**Which biaxial strain in its plane puts the film height of Bi2Sb4Te6Se3 (single layer) where we want it**

The question is at which biaxial strain in its plane the film height of Bi2Sb4Te6Se3 (single layer) reaches 7.02 Å, within 0.02 Å. I answered it with PET-OMat-S+D3(BJ) calculations in UPET. You can't pick an arbitrary value here. Runs are possible only at 0, +1, +2 and +4 %.

At +1 % the result is 7.11 Å.

Too high, but a single run doesn't show the trend. A second run at +2 % gives 7.03 Å.

That meets the target within the tolerance, and the search ends here.